## Locating a crystal of specified substitution energy among strontium-doped crystals

The task is to find, among 13 strontium-doped crystals, one with a substitution energy of 2.258 eV to within 0.100 eV. Candidates are calculated one by one with SevenNet-0 in SevenNet 0.13.0.

Earlier calculations give the distance to the site's neighbours of every candidate, as set out in the following table.

| candidate | crystal structure | defect | mean distance to neighbours (Å) |
|---|---|---|---|
| BaSnO3 | cubic perovskite | Sr-doped, cell of 40 atoms | 2.924 |
| KMgP | P4/nmm | Sr-doped, cell of 24 atoms | 3.569 |
| K4HgP2 | R-3m | Sr-doped, cell of 28 atoms | 3.618 |
| LiZnSb | Pmmn | Sr-doped, +0.5% biaxial strain in the (100) plane, cell of 24 atoms | 3.239 |
| La2Ti2O7 | Fd-3m | Sr-doped, cell of 44 atoms | 2.321 |
| CaSi2 | R-3m | Sr-doped, cell of 24 atoms | 3.144 |
| YTaO4 | P2/c | Sr-doped, cell of 24 atoms | 2.585 |
| CaCuO2 | P4/mmm | Sr-doped, cell of 32 atoms | 2.599 |
| Ba5Si3 | P4/ncc | Sr-doped, cell of 32 atoms | 3.728 |
| BaO2 | I4/mmm | Sr-doped, cell of 24 atoms | 2.731 |
| BaZr2PbO6 | Pmm2 | Sr-doped, cell of 40 atoms | 2.981 |
| CaNiH3 | cubic perovskite | Sr-doped, cell of 40 atoms | 2.560 |
| La3Y | P6_3/mmc | Sr-doped, cell of 24 atoms | 3.834 |

For strontium-doped crystals, earlier calculations indicate that the substitution energy is mostly lower where the distance to the site's neighbours is larger. The selection of candidates follows this trend. The first calculation, for Sr-doped Ba5Si3, yields −0.007 eV. The result falls short of the target. The next candidate is therefore Sr-doped BaO2, whose distance to the site's neighbours is smaller at 2.731 Å, and it yields 0.163 eV. With the result below the target, Sr-doped La2Ti2O7 follows, having a distance to the site's neighbours of 2.321 Å, which is smaller. Its result is 2.274 eV. That result is within the tolerance, and this crystal is therefore the one sought.